Among 11 crystals that contain tungsten, I want one whose density of states near the Fermi level is 0.415 states/eV per atom, within 0.020 states/eV per atom. I run PBE in SIESTA, one candidate after another. The geometries come from an earlier r2SCAN relaxation. The mean atomic mass of each candidate is already known:

| candidate | mean atomic mass (u) |
|---|---|
| WMoSi3Ge (P4mm) | 72.8 |
| TiCuRhW (P4mm) | 99.5 |
| NbWO4 (I-4m2) | 56.8 |
| Nb3WC2N2 (Pm) | 64.3 |
| Nb4W2C3 (C2/m) | 86.1 |
| Cs2WCl6 (Fm-3m) | 73.6 |
| W2C (P-31m) | 126.6 |
| TiCuIrW (P4mm) | 121.9 |
| NbWAsC (Pmma) | 90.9 |
| WSiC2 (P6_3mc) | 59.0 |
| Ta2NbWMo2 (Cmm2) | 138.4 |

Among crystals that contain tungsten, a higher mean atomic mass has mostly gone with a higher density of states near the Fermi level in earlier results. This guides my choice.

I start with NbWO4. Its density of states near the Fermi level comes out at 0.239 states/eV per atom. That is below the target. Next is WMoSi3Ge, with a higher mean atomic mass of 72.8 u. Result: 0.116 states/eV per atom. The result for WMoSi3Ge moved away from the target, against the rule of thumb. So the mean atomic mass is not all that counts. I continue. With the result below the target, I move to TiCuRhW, whose mean atomic mass of 99.5 u is higher. The calculation gives 0.752 states/eV per atom. The last two results, joined by a straight line, point to a mean atomic mass of about 85.4 u. I pick Nb4W2C3, at 86.1 u, and get 0.419 states/eV per atom. This crystal meets the target. Done after four runs.